Finding the thickness of a film with (11-20) faces that gives ZnSiN2 (P3m1) the ionisation energy we want

At which thickness of a film with (11-20) faces does ZnSiN2 (P3m1) reach an ionisation energy of 5.14 eV, within 0.03 eV? I worked this out with RPBE calculations in SIESTA 5.4.2. Relaxation of the structures was done earlier, with PBE. Runs are possible at 4.6, 6.2, 7.7 and 9.2 Å and at no setting in between.

Starting at 4.6 Å, the calculation gave 5.34 eV.

After the first result came back too high at an end of the range, the search could only go one way. 7.7 Å was next in line and returned 4.91 eV.

The results at 4.6 Å and 7.7 Å bracket the target, so 6.2 Å came next. That gave 5.13 eV.

Since that falls inside the tolerance, no further runs were needed. In total it took three runs.

I have put every run mentioned above into the table below, listed in the order they were carried out.

| thickness (Å) | ionisation energy (eV) |
|---|---|
| 4.6 | 5.34 |
| 7.7 | 4.91 |
| 6.2 | 5.13 |